The task here is to find the strain along [010] under uniaxial stress at which the minimum direct gap of Sc4AlGaIn2N8 (Cm) comes to 1.01 eV, within 0.01 eV. We answer it by calculation with PBEsol in VASP. We are restricted to the settings 0, +1.5, +3 and +4.5 %, since these are the only ones for which calculations can be run.

We begin at 0 % and obtain 0.99 eV.

The first run used a setting at one end of the available range, and its value came out too low. Only the settings on one side of it therefore remain, and the next is +3 %, which gives 1.06 eV.

A straight line through the last two points meets the target at about +0.9 %. The nearest available setting, +1.5 %, yields 1.04 eV.

The search ends without a setting that meets the tolerance. The neighbouring settings 0 % and +1.5 % give results on either side of 1.01 eV, and of these 0 % comes closest, with 0.99 eV. Interpolating linearly between them places the target at about +0.6 %.